# Adjusting the biaxial strain in the (0001) plane to set the density of BaSr2Ti3O9 (P-3m1)

Using PBEsol in VASP, we look for the biaxial strain in the (0001) plane at which the density of BaSr2Ti3O9 (P-3m1) equals 5.44 g/cm³ to within 0.01 g/cm³. The choice is limited to 0, +0.8, +1.6 and +2.4 %. Runs at other settings are not possible.

At 0 %, the first calculation gives 5.51 g/cm³. The result so far is too high, and stretching a crystal usually lowers its density. On that basis the search continues with +1.6 %, which returns 5.38 g/cm³. Drawing a straight line through the last two results, we expect the target at about +0.86 %. The nearest setting we can use is +0.8 %, and it gives 5.45 g/cm³. This is within the tolerance, so the search ends here.

The runs discussed above are listed in the table that follows, in the order they were performed.

| strain (%) | density (g/cm³) |
|---|---|
| 0 | 5.51 |
| 1.6 | 5.38 |
| 0.8 | 5.45 |